Searching crystals of space group P2/m for a given maximum atomic spin moment

Which of the 8 crystals of space group P2/m has a maximum atomic spin moment of 0.827 μB, give or take 0.100 μB? I checked one candidate at a time with LDA (VWN) calculations in FLEUR MaX-R8.1. For the geometries, I used structures relaxed with PBE.

I have listed the density of states near the Fermi level for every candidate below, as known from earlier calculations.

| candidate | DOS within 0.2 eV of the Fermi level (states/eV per atom) |
|---|---|
| CoNi2Pt | 1.4 |
| Ni5Pt | 1.8 |
| FeNi2Pt | 1.1 |
| Ni2PdPt | 1.7 |
| MnCu5 | 0.5 |
| MnNi2Pt | 1.0 |
| Fe2CoCu | 1.0 |
| MnFe2CoNi2 | 0.9 |

For crystals of space group P2/m, previous results suggest that the density of states near the Fermi level and the maximum atomic spin moment mostly move in opposite directions. Candidates with a higher density of states near the Fermi level should therefore have a smaller maximum atomic spin moment, and I chose on that basis. MnCu5 came first and gave 3.233 μB. The value was above the target. Going to a higher density of states near the Fermi level meant Ni2PdPt, at 1.7 states/eV per atom, which gave 0.828 μB. This one fits, and the search ended after two runs.